## Finding the biaxial strain in the (100) plane that gives ZrTi2Pb3O9 (Pmm2) its desired volume per atom

At which biaxial strain in the (100) plane does the volume per atom of ZrTi2Pb3O9 (Pmm2) reach 13.166 Å³, within 0.030 Å³? Calculations with PET-MAD-S 1.6 in UPET are used to answer this question. Within this study, a crystal can be computed at -2, -1, 0, +1 and +2 % only.

The first run, at 0 %, gives 13.517 Å³. It is well established that stretching a crystal usually gives it more volume. As the current result was too high, the setting -2 % was the sensible next choice, and it returned 13.180 Å³. This meets the target within the tolerance, and two runs were needed in all.